We want the biaxial strain in the (0001) plane at which WMoSe4 (P-6m2) has a density of 8.598 g/cm³, to within 0.040 g/cm³. The runs below use GFN1-xTB in tblite 0.8.0. Keep in mind that the calculations are available at -1.2, 0, +1.2 and +2.4 % and at no other settings.

Starting at 0 %, we obtain 8.520 g/cm³.

The current value is too low, and stretching a crystal usually lowers its density. This points to −1.2 % as the next setting. The run gives 8.700 g/cm³. Between the neighbouring settings −1.2 % and 0 % the result passes through the target of 8.598 g/cm³, but neither setting lands inside the tolerance. The best available is 0 %, giving 8.520 g/cm³. A straight-line estimate places the crossing near −0.5 %.